At which share of Si replaced by Ti does SiO2 (P3_221) reach a lattice parameter c of 5.45 Å, within 0.04 Å? We determine this by PBEsol calculations with VASP 6.6.1. For this question, only the settings 0, 33.3, 66.7 and 100 % are open to us in the runs.

We start at 33.3 % and obtain 5.69 Å. The value is above the target. A single run does not show the direction, so we try 66.7 % next and obtain 6.04 Å. A straight line through the last two runs reaches the target at about 10 %. The nearest available setting is 0 %, which gives 5.45 Å. This lies within the tolerance around the target of 5.45 Å, so the search ends after three runs.